I ask at which biaxial strain in the (10-10) plane the Fermi velocity of TaNbCN (P3m1) reaches 4.10 ×10⁵ m/s, within 0.05 ×10⁵ m/s, and answer this with PBEsol calculations in the unnamed code. Calculations were feasible at -3.6, -2.4, -1.2 and 0 % and at no other setting.

A first calculation at 0 % results in 3.74 ×10⁵ m/s. I began at an extreme of the setting range and obtained a value below the target. That left settings on one side only, and I continued with -1.2 %, which yielded 3.77 ×10⁵ m/s.

Moving on in the same direction to -3.6 %, since the last step fell short, I find 4.23 ×10⁵ m/s. A straight line through the last two runs reaches the target at about -2.9 %. The nearest available setting is -2.4 %, which gives 3.98 ×10⁵ m/s. No setting met the target. The target of 4.10 ×10⁵ m/s lies between the results for -3.6 % and -2.4 %, which are neighbouring settings, but neither result is within the tolerance. The closest is -2.4 %, with 3.98 ×10⁵ m/s. A linear interpolation between the two suggests the target would be reached at about -3.0 %.